Among 9 crystals of space group I-4m2, one is sought whose band gap is 0.4 eV within 0.1 eV. Calculations with LAK in VASP are run on one candidate after another.

From earlier calculations, we already know the volume per atom of every candidate. The table lists them.

\begin{tabular}{lr}
\hline
candidate & volume per atom (Å³) \\
\hline
NbGaO4 & 12.66 \\
HfTiSi2O8 & 10.35 \\
Ga2BP3 & 17.71 \\
HfTiS4 & 22.88 \\
HfSi2GeO8 & 10.14 \\
AlIn2Sb2N & 26.99 \\
MnAuSb & 23.17 \\
YAgSO & 18.98 \\
Y2ScInN4 & 13.77 \\
\hline
\end{tabular}

For crystals of space group I-4m2, the volume per atom and the band gap have mostly moved in opposite directions in earlier results. So we pick candidates with that in mind. The first candidate is YAgSO. Its band gap comes out at 0.7 eV. That is above the target. A crystal with a larger volume per atom should help, so HfTiS4 (22.88 Å³) is next, giving 0.3 eV. This crystal meets the target, and we stop.